We used LAMMPS with Tersoff to work out which share of Si replaced by C gave Si (diamond) a mean nearest-neighbour distance of 1.97 Å, allowing 0.04 Å either way. Only the settings 0, 37.5, 62.5, 87.5 and 100 % are admissible for the calculations.

To begin with we ran at 0 %, and the result was 2.35 Å.

That first run, at the outermost setting, gave a value that was too high. Nothing lay past it, so we went the other way to 37.5 %, and the result was 1.99 Å. With 1.99 Å at 37.5 %, the target was met. That took two runs in total.